## Finding the biaxial strain in the (001) plane that gives Ta6CN2 (C2/m) a chosen in-plane stress

For Ta6CN2 (C2/m), the in-plane stress should reach −8.94 GPa, within 1.00 GPa. The task is to find the biaxial strain in the (001) plane at which this happens. Each run is a PBEsol calculation in Quantum ESPRESSO 7.5. Runs are possible only at the following settings: -2.4, -1.2, +1.2 and +2.4 %.

At −1.2 %, the first run gives −5.06 GPa. So far the result is too high. Since more stretching needs more tensile stress, the next setting should be −2.4 %. The run with −2.4 % gives −11.06 GPa. The settings −2.4 % and −1.2 % are neighbours. The target of −8.94 GPa lies between their results. Neither result is within the tolerance. The closest one is −2.4 %, with −11.06 GPa. A straight line between the two results reaches the target at about −2.0 %.